Among 13 crystals with the cubic perovskite structure, the one with a lattice parameter a of 3.8933 Å, within 0.0800 Å, is sought. The lattice parameter a is calculated with MACE-MPA-0 in MACE 0.3.16 for one candidate at a time.

Known values of the mean atomic mass for the candidates are collected in the table below.

```
candidate  mean atomic mass (u)
TiSnO3                    42.91
SrGeSe3                   79.43
RbPbBr3                  106.48
SrZrO3                    45.37
TiGaO3                    33.12
TaPbO3                    87.23
SrTaO3                    63.31
BaTaO3                    73.26
MgTaO3                    50.65
CaTaO3                    53.80
CsTlCl3                   88.73
KPbBr3                    97.20
CaHfO3                    53.31
```

Candidates are selected using a trend found in earlier results for crystals with the cubic perovskite structure: those with a higher mean atomic mass mostly have a larger lattice parameter a.

The search starts with CsTlCl3, which gives 5.6054 Å. A lower mean atomic mass is sought in the next candidate because the last result lies above the target. This leads to SrZrO3, with 45.37 u, which gives 4.1964 Å. A linear estimate from the last two results places the target near a mean atomic mass of 36.04 u. The closest remaining candidate is TiGaO3, at 33.12 u, which yields 3.9084 Å. With this result inside the tolerance, the crystal is identified as the one sought, after three runs.